The task is to find a crystal with a heat capacity at 300 K of 24.49 J/(K·mol of atoms), within 0.03 J/(K·mol of atoms), among 8 crystals with the half-Heusler structure that contain tin. Calculations run one by one with PET-OMAD-S in UPET.

Earlier calculations give the volume per atom for every candidate. These values are listed here.

\begin{tabular}{lr}
\hline
candidate & volume per atom (Å³) \\
\hline
HfPdSn & 20.65 \\
ZrPdSn & 20.89 \\
ScAuSn & 22.00 \\
TiNiSn & 16.85 \\
HfNiSn & 18.39 \\
LiInSn & 24.83 \\
ZrNiSn & 18.62 \\
LuAuSn & 23.64 \\
\hline
\end{tabular}

For crystals with the half-Heusler structure that contain tin, earlier results link volume per atom and heat capacity at 300 K. A larger volume per atom mostly means a higher heat capacity at 300 K. The next candidate is chosen on that basis.

1. The search starts with ZrPdSn, which gives 24.17 J/(K·mol of atoms).
2. The result is below the target. ScAuSn has a larger volume per atom (22.00 Å³) and is tried next. It gives 24.25 J/(K·mol of atoms).
3. The value is too low, so the search moves to a larger volume per atom. LuAuSn has 23.64 Å³, and its result is 24.97 J/(K·mol of atoms).

Search ended without a match. From the results so far and the search rule, the wanted crystal should have a volume per atom between 22.00 Å³ and 23.64 Å³. No untried candidate has a volume per atom in that range. Closest result: ScAuSn, at 24.25 J/(K·mol of atoms).